Finding a crystal with a specified band gap among crystals of space group R3m that contain phosphorus

The question is which of 16 crystals of space group R3m that contain phosphorus has a band gap of 0.74 eV, within 0.06 eV. The band gap is calculated for one candidate at a time with PBE+D3(BJ) in Quantum ESPRESSO. Geometries were taken from a previous relaxation with PBE. Values of mean atomic mass are known in advance for all candidates and are shown below.

```
candidate    mean atomic mass (u)
Ga5SbAs2P2                  68.22
Al5SbAs2P2                  46.85
Al3Ga2As3P2                 50.71
Al2Ga3As3P2                 54.98
AlBP2                       24.93
Ga2In2Sb3P                  95.67
In5SbAs2P2                  90.77
Ga5Sb4P                     86.66
Al2AsP                      39.96
Al4In3As3P4                 57.22
In5Sb4P                    109.21
MgGeBiP                     84.22
Al5As3P2                    42.16
Ga2AsP                      61.34
GaInP2                      61.62
Ga4SbAsP2                   67.19
```

The choice was guided by a trend seen in earlier results for crystals of space group R3m that contain phosphorus: a higher mean atomic mass mostly comes with a smaller band gap.

The first candidate is In5Sb4P, for which a band gap of 0.00 eV is obtained.

To bring the result up, Ga5SbAs2P2 was tried, having a lower mean atomic mass of 68.22 u. It gives 0.00 eV.

Too low a value is obtained, so the search moves to a lower mean atomic mass. Al5As3P2, at 42.16 u, gives 1.40 eV.

From a straight line through the two most recent results, a mean atomic mass of about 54.45 u is expected to meet the target. Al2Ga3As3P2, with 54.98 u, is nearest among those left and yields 0.91 eV.

A linear estimate from the last two results places the target near a mean atomic mass of 59.43 u. The closest remaining candidate is Ga2AsP, at 61.34 u, which gives 0.72 eV.

For Ga2AsP, 0.72 eV is obtained, close enough to 0.74 eV, so the search ends after five runs.